Which pressure brings NaSbF6 (Fm-3m) to the target density?

This part looks for the pressure that gives NaSbF6 (Fm-3m) a density of 3.27 g/cm³, within 0.03 g/cm³. All runs use r2SCAN in VASP. Calculations are only available at the following settings: 0, 2.5, 5 and 10 GPa.

At 0 GPa, the first run gives 3.03 g/cm³. So far the result is too low. We know that pressure raises the density, and that points the search toward 5 GPa. The run with 5 GPa gave 3.41 g/cm³.

From a straight line through the two latest points, the target should lie near 3.2 GPa. At 2.5 GPa, the nearest available setting, we get 3.25 g/cm³. That is within the tolerance, so the search stops here.